# Which of the crystals that contain selenium has the wanted band gap

Question: which of the 15 crystals that contain selenium reaches a band gap of 2.548 eV, within 0.080 eV? It is answered by calculating one candidate at a time with GLLB-SC in GPAW 26.7.0. The crystal structures were relaxed beforehand with another method, PBEsol. Already available for every candidate is its mean atomic mass:

<table>
<tr><th>candidate</th><th>mean atomic mass (u)</th></tr>
<tr><td>ZnHgSnSe4 (I-4)</td><td>100.1</td></tr>
<tr><td>MgCd2HgSe2S2 (Pm)</td><td>84.0</td></tr>
<tr><td>Ca4SbAsSe (P3m1)</td><td>62.3</td></tr>
<tr><td>ZrSnSe4 (I-4)</td><td>87.6</td></tr>
<tr><td>Zn4SeS3 (Cm)</td><td>54.6</td></tr>
<tr><td>Mg3Zn5SeS7 (P3m1)</td><td>44.0</td></tr>
<tr><td>GaInHgSe4 (Aem2)</td><td>100.1</td></tr>
<tr><td>Cd2SeS (Cm)</td><td>84.0</td></tr>
<tr><td>Pb3Te2Se (C2/m)</td><td>159.3</td></tr>
<tr><td>MgCdSe2 (R-3m)</td><td>73.7</td></tr>
<tr><td>Cd2HgSeS2 (I-4m2)</td><td>94.8</td></tr>
<tr><td>Sc2Cu2SeS3 (C2)</td><td>49.0</td></tr>
<tr><td>MgCd3TeSe3 (P3m1)</td><td>90.8</td></tr>
<tr><td>Zn4Se3S (Cm)</td><td>66.3</td></tr>
<tr><td>CdHgSnSe2S2 (C2)</td><td>93.4</td></tr>
</table>

Since earlier results for crystals that contain selenium mostly pair a higher mean atomic mass with a smaller band gap, this trend directs the search.

Candidate one, Zn4SeS3, has a band gap of 3.233 eV. To bring the value down, MgCd2HgSe2S2 is taken next, since its mean atomic mass is higher (84.0 u). The result is 1.768 eV. A straight line through the last two results puts the target at a mean atomic mass of about 68.3 u. Of the crystals left, Zn4Se3S comes nearest (66.3 u) and gives 2.599 eV. The search therefore ends here, after three runs, with the crystal that reaches 2.548 eV.